**Matching a wanted density of states near the Fermi level across crystals that contain tungsten**

Among 10 crystals that contain tungsten, the aim is to find a crystal with a density of states near the Fermi level of 0.24 states/eV per atom, within 0.03 states/eV per atom. Each candidate is calculated in turn, using TPSS in Quantum ESPRESSO 7.5. The structures used here were relaxed beforehand with r2SCAN, a separate method from the one used for the properties. The table below gives the mean atomic mass of each candidate, which is available before the search begins.

```
candidate   structure  mean atomic mass (u)
WMo         CsCl type                139.90
Ta4WN5          P-6m2                 97.77
WP            WC type                107.41
RuW3             P2/m                163.15
TaW2Mo2          C2/m                148.11
TiWSi2         Pmn2_1                 71.97
WSi2           I4/mmm                 80.00
TaW3       Cu3Au type                183.12
Ti2TaW3          P3m1                138.03
WMo              R-3m                139.90
```

For crystals that contain tungsten, a higher mean atomic mass has mostly been found together with a higher density of states near the Fermi level in earlier results. The search uses this to decide which candidate to calculate next. For WMo (R-3m), the first crystal calculated, the density of states near the Fermi level is 0.75 states/eV per atom. Since the result lies above the target, a crystal with a lower mean atomic mass is taken next: Ta4WN5, at 97.77 u, which gives 0.25 states/eV per atom. With this value the crystal meets the requirement, and no further candidates need to be calculated.